Calculations with PET-OMat-S in UPET determine at which biaxial strain in the (0001) plane the in-plane stress of MgCdS2 (R-3m) reaches -1.4 GPa, to within 0.2 GPa. Calculations are available only at -1.5, -0.75, +0.75 and +1.5 %.

The first run, at -1.5 %, gives -2.1 GPa. The current value is too low, and more stretching needs more tensile stress. This points to +0.75 % as the next setting. It gives 1.0 GPa.

A straight line through the last two runs reaches the target at about -0.99 %. The nearest available setting, -0.75 %, gives -1.0 GPa. The search ends without a match. The neighbouring settings -1.5 % and -0.75 % give results on either side of -1.4 GPa, both outside the tolerance. -0.75 % comes closest, with -1.0 GPa. Linear interpolation puts the target at about -1.02 %.